A step-by-step search among crystals that contain sulfur for a target band gap

In this example we search among 13 crystals that contain sulfur. The goal is a band gap of 1.0 eV, within 0.1 eV. We run PBEsol calculations in GPAW 26.7.0 with local orbitals, one candidate after another. The structures used here were not relaxed with the same method. They were relaxed beforehand with r2SCAN. The table below lists the mean atomic mass of every candidate. These values are already known.

```
candidate,structure,mean atomic mass (u)
ScS,rock salt,38.51
Si2Sn2Se7S,P1,73.20
NaYS2,R-3m,44.00
Zn2BeS3,P3m1,39.33
ZnGa2S4,I-42m,47.58
NaInS2,I-42d,50.48
MgZn3SeS3,Pm,49.45
In2CdS4,I-42m,67.18
Cd3Se2S,Immm,87.87
CdS,wurtzite,72.23
Sn4Se7S,C2,88.31
MgS,P6_3mc,28.18
MgPbS2,P3m1,73.91
```

Here is a useful pattern from earlier results. Among crystals that contain sulfur, the band gap is mostly smaller when the mean atomic mass is higher. This guides the search.

Let us begin with NaYS2. Its band gap is 2.2 eV. This result is too high. So we pick a crystal with a higher mean atomic mass. We choose In2CdS4, whose mean atomic mass is 67.18 u. It gives 1.3 eV. By a straight line through the last two points, the target lies near 74.91 u in mean atomic mass. MgPbS2 (73.91 u) is nearest and gives 1.1 eV. That is a match. The crystal meets the target of 1.0 eV, and the search ends after three runs.